**A crystal with a set formation energy among crystals that contain manganese**

Which of 12 crystals that contain manganese has a formation energy of -0.755 eV/atom, within 0.100 eV/atom? Formation energy is calculated one candidate at a time with PBEsol in the unnamed code. Each candidate with its known mean atomic mass:

| candidate | structure | mean atomic mass (u) |
|---|---|---|
| Mn2Fe2CoNiPt2 | Pm | 91.2 |
| LiMn4CuS8 | F-43m | 39.1 |
| MnCd3Te4 | Pmm2 | 112.8 |
| Mn3Ge2Pb | P6/mmm | 86.2 |
| TiMnO4 | Pmn2_1 | 27.8 |
| VMn | CsCl type | 52.9 |
| KNaMnF4 | I4mm | 27.6 |
| HfMnCo | Imma | 97.5 |
| Ca2Ti2MnO8 | C2/m | 27.6 |
| BaMn2In2 | I4/mmm | 95.4 |
| Hf2MnAs2 | Cm | 112.4 |
| K5NaMnCl8 | Immm | 37.1 |

Earlier results for crystals that contain manganese show that those with a higher mean atomic mass mostly have a higher formation energy. This guides the choice. VMn first: -0.330 eV/atom. This is too high, so a crystal with a lower mean atomic mass is taken next: LiMn4CuS8, whose mean atomic mass is 39.1 u. It gives -0.713 eV/atom. It is within tolerance, so this is the crystal sought.